Which of 11 sheets that contain sulfur has an electron affinity of 5.4 eV, within 0.1 eV? We calculate the electron affinity with PBE in GPAW, one candidate at a time. The atomic positions and cell shapes had already been relaxed with PBE+D3(BJ), not with the method used for these calculations.

The band gap of each candidate is known from earlier calculations and is listed in the table below.

\begin{tabular}{lrr}
\hline
candidate & form & band gap (eV) \\
\hline
Sb2S3 & 2 layers & 1.0 \\
Cu2WS4 & single layer & 1.6 \\
ZrHf2S6 & single layer & 1.2 \\
W2MoS6 & single layer & 1.8 \\
WMoSe2S2 & single layer & 1.5 \\
Hf3Se2S4 & 2 layers & 0.7 \\
TiSeS & single layer & 0.5 \\
GaS & 2 layers & 2.1 \\
PtSnS4 & 3 layers & 1.1 \\
HfTiS4 & 2 layers & 0.3 \\
HfSnS4 & single layer & 0.2 \\
\hline
\end{tabular}

We can use a trend from earlier results for sheets that contain sulfur: those with a larger band gap mostly show a smaller electron affinity. The first candidate is GaS, and its electron affinity comes out as 3.9 eV. Because the last result is too low, the next choice is PtSnS4, a crystal with a smaller band gap (1.1 eV). It gives 4.9 eV. The result is too low. Going to a smaller band gap leads us to Hf3Se2S4 (band gap 0.7 eV), with a result of 5.2 eV. We next take TiSeS, whose band gap of 0.5 eV is closest to the linear estimate of 0.4 eV from the last two results. It gives 5.7 eV. The outcome of this search is negative. Based on the results in hand and on the rule that steered the choice of candidates, we expected the right crystal to have a band gap somewhere between 0.5 eV and 0.7 eV. The remaining candidates all lie outside that range, so no further run was set up. Of the crystals computed, Hf3Se2S4 gave the nearest value, 5.2 eV.